The question is which of 12 crystals that contain boron has a minimum optical phonon frequency of 91.2 cm⁻¹, within 10.0 cm⁻¹. The minimum optical phonon frequency is calculated with LDA in Quantum ESPRESSO, one candidate after the other.

Earlier calculations give the bulk modulus of every candidate. The values are listed below.

```
candidate  structure  bulk modulus (GPa)
LiBS2           P3m1                68.2
Ga2BP3          P3m1               106.2
InBN2          P-4m2               233.4
GaB2P3          P3m1               129.0
ZrB2          P6/mmm               260.9
KLi2BN2       I4/mmm                66.4
B2PN           P-4m2               241.8
AlB3As2P2        R3m               128.3
HfBN2Cl        I-4m2               158.6
LaSc3B         Pm-3m                68.2
GaBP2          P-4m2               123.5
InB2N3          P3m1               244.7
```

Earlier results for crystals that contain boron show that those with a higher bulk modulus mostly have a higher minimum optical phonon frequency. This guides the choice.

First we calculate InB2N3. The minimum optical phonon frequency is 146.3 cm⁻¹.

The result is above the target. Next is B2PN, whose bulk modulus is lower, at 241.8 GPa. It gives 409.6 cm⁻¹.

B2PN goes the wrong way. The bulk modulus alone does not decide the result. We continue. Since the value lies above the target, we take KLi2BN2, whose bulk modulus is lower at 66.4 GPa. Its result is 99.3 cm⁻¹.

This crystal meets the target of 91.2 cm⁻¹. The search ends here.